**Lattice parameter a of MgZn5O6 (P31m) as a function of share of Zn replaced by Cd**

Target: a lattice parameter a of 5.9357 Å for MgZn5O6 (P31m), within 0.0300 Å. Setting varied: share of Zn replaced by Cd. Method: PBEsol in VASP 6.6.1. The data set covers 0, 20, 60, 80 and 100 % and no other settings.

First run: at 80 %, 6.0777 Å. Too high. A single run gives no direction, so we try 100 %. The result is 6.1691 Å. Drawing a straight line through the last two results puts the target near 49 %. The closest setting we can use is 60 %. The result is 5.9461 Å. This is within the tolerance. The search ends here.